Finding the biaxial strain in the (001) plane that gives YAl3O6 (C2/m) a desired minimum direct gap

At which biaxial strain in the (001) plane does the minimum direct gap of YAl3O6 (C2/m) come to 4.53 eV, within 0.02 eV? We settle this by calculations with revPBE in SIESTA 5.4.2. These calculations start from structures previously relaxed with PBE. Calculations are available only at the following settings: -1.5, -0.75, 0, +0.75 and +1.5 %.

At +0.75 %, the first run gives 4.44 eV. Being below the target, this result calls for a second run to find the trend. At 0 % we obtain 4.54 eV.

This is close enough to 4.53 eV to end the search, which took two runs in total. An interpolation between the runs places the exact value of 4.53 eV at roughly +0.075 %.